## Screening crystals that contain iron for a target formation energy

To find a formation energy of 0.5960 eV/atom within 0.0900 eV/atom among 13 crystals that contain iron, we calculated the candidates one at a time with PBEsol in VASP. From earlier calculations, the candidates have the following values of mean nearest-neighbour distance:

```
candidate,structure,mean nearest-neighbour distance (Å)
MnFe6Co,Pmm2,2.38
Sr2FeSnO6,P4/mmm,2.07
Mn4FeCuO8,F-43m,1.93
BaSc2FeO6,R-3,2.00
FePb,P2_13,2.71
AlFe7,I4/mmm,2.41
Fe4Co2NiPt,Amm2,2.42
Fe4CoNi5Ru2,I4mm,2.49
Mn2Fe3,C2/m,2.39
MnFe5Co2Pd2,Amm2,2.42
Mn2Fe5Co,Amm2,2.40
Mn2Fe2CoNi,P4mm,2.39
FeGePb,Ima2,2.63
```

In earlier results for crystals that contain iron, the ones with a larger mean nearest-neighbour distance have mostly had a higher formation energy too. We use this to pick the next candidate.

The search begins with Sr2FeSnO6, at -2.1722 eV/atom. Since that is too low, we pick FePb, whose mean nearest-neighbour distance is larger at 2.71 Å. Its result is 0.6098 eV/atom. That matches the target of 0.5960 eV/atom, so the search ends here.